Finding the biaxial strain in the (0001) plane that gives Cd4TeSe2S (P3m1) a chosen mean nearest-neighbour distance

The question for Cd4TeSe2S (P3m1) is at which biaxial strain in the (0001) plane its mean nearest-neighbour distance reaches 2.6071 Å, within 0.0020 Å. We answer it with PBEsol calculations in VASP 6.6.1. We cannot choose the setting freely, because runs are possible only at -3, -1.5, 0, +1.5 and +3 %.

A first calculation at 0 % yields 2.6181 Å. As stretching a crystal usually moves its atoms apart, and the present value is too high, the search moves towards −3 %. With this setting we obtain 2.5947 Å. A linear estimate based on the last two runs places the target at roughly −1.4 %. At −1.5 %, the closest setting we can use, the result is 2.6060 Å. This agrees with the target within the tolerance, which concludes the search.

Each run mentioned above appears in the table that follows, in the sequence in which it was carried out.

| strain (%) | mean nearest-neighbour distance (Å) |
|---|---|
| 0 | 2.6181 |
| −3 | 2.5947 |
| −1.5 | 2.6060 |